**Choice of strain along [100] under uniaxial stress for a set band gap of Ti2Pt2SiGe (P-4m2)**

The question is at which strain along [100] under uniaxial stress the band gap of Ti2Pt2SiGe (P-4m2) reaches 1.02 eV, within 0.01 eV. Calculations with r2SCAN in the unnamed plane-wave code answer it. Only the settings -3.6, -2.4, -1.2 and 0 % are available for runs.

A first calculation at -3.6 % yields 0.85 eV. The first setting tried was the outermost one available. The value it produced was too low. Only one direction is left open. The next run uses -1.2 % and returns 1.02 eV. The tolerance is met. The search is complete after two runs.